This section identifies a crystal among 12 tungsten-doped crystals that contain oxygen whose change in volume per atom equals -1.21 % within 0.03 %. Each candidate is calculated in turn with PBEsol in the unnamed code.

For each candidate, the distance to the site's neighbours is known from earlier calculations, as the following table shows.

<table>
<tr><th>candidate</th><th>crystal structure</th><th>defect</th><th>mean distance to neighbours (Å)</th></tr>
<tr><td>Ta2O5</td><td>Cmmm</td><td>W-doped, cell of 28 atoms</td><td>1.9424</td></tr>
<tr><td>Nb2O5</td><td>Pbam</td><td>W-doped, cell of 28 atoms</td><td>1.8678</td></tr>
<tr><td>MgMoO4</td><td>C2/m</td><td>W-doped, cell of 24 atoms</td><td>1.7803</td></tr>
<tr><td>KLi4NbO5</td><td>P-1</td><td>W-doped, cell of 44 atoms</td><td>1.9603</td></tr>
<tr><td>MoPbO4</td><td>I4_1/a</td><td>W-doped, cell of 24 atoms</td><td>1.7905</td></tr>
<tr><td>Li5TaO5</td><td>C2/m</td><td>W-doped, cell of 66 atoms</td><td>1.9680</td></tr>
<tr><td>BaTiO3</td><td>P4mm</td><td>W-doped, cell of 40 atoms</td><td>1.9463</td></tr>
<tr><td>Ba2LaTaO6</td><td>R-3</td><td>W-doped, cell of 40 atoms</td><td>1.9584</td></tr>
<tr><td>ScV2AgO7</td><td>C2</td><td>W-doped, cell of 33 atoms</td><td>1.8058</td></tr>
<tr><td>BaMoO4</td><td>I4_1/a</td><td>W-doped, cell of 24 atoms</td><td>1.7865</td></tr>
<tr><td>CaV2O6</td><td>C2/m</td><td>W-doped, cell of 27 atoms</td><td>1.8612</td></tr>
<tr><td>ZrO2</td><td>P2_1/c</td><td>W-doped, cell of 24 atoms</td><td>2.0918</td></tr>
</table>

The choice of candidates follows a trend seen in earlier results for tungsten-doped crystals that contain oxygen. In these, a larger distance to the site's neighbours usually comes with a smaller change in volume per atom.

Our first calculation, for W-doped Ba2LaTaO6, gives -0.39 %. A larger distance to the site's neighbours should lower the result, so we calculate W-doped Li5TaO5, with 1.9680 Å, and find -0.30 %. With W-doped Li5TaO5, the value moves the wrong way, which shows that factors besides the distance to the site's neighbours matter. We proceed with further candidates. Since the result is too high, the next candidate has a larger distance to the site's neighbours. W-doped ZrO2 (2.0918 Å) gives -1.20 %. This crystal fulfils the criterion, which concludes the search.